The aim is to find the biaxial strain in the (010) plane at which the mean nearest-neighbour distance of ScGaO3 (C2/m) comes to 1.918 Å, within 0.002 Å. Calculations with PBE in VASP are used for this. The available settings are limited to -2.4, -1.2, 0, +1.2 and +2.4 %, and no runs can be made at other values.

At 0 %, the first calculation yields 1.909 Å.

It is known that stretching a crystal usually moves its atoms apart. With the current value too low, this points to +2.4 % as the next setting, which gives 1.928 Å.

The last two runs, joined by a straight line, point to about +1.1 %. At +1.2 %, the nearest setting available, the result is 1.918 Å.

This is within the tolerance, and the search ends here.